Setting the biaxial strain in the (0001) plane for a given volume per atom of WMoSe4 (P-3m1)

The question is at which biaxial strain in the (0001) plane the volume per atom of WMoSe4 (P-3m1) reaches 19.90 Å³, within 0.02 Å³. It is answered by PBE+D3(BJ) calculations in GPAW 26.7.0. Runs may be carried out at 0, +0.5, +1 and +1.5 %, and at no other settings.

The search is started at 0 %, where 19.74 Å³ results. Because stretching a crystal usually gives it more volume, a value that is too low indicates on which side the next setting should lie. The setting +0.5 % was taken and yielded 19.90 Å³. With this, the target of 19.90 Å³ is met within the tolerance, and the search is ended.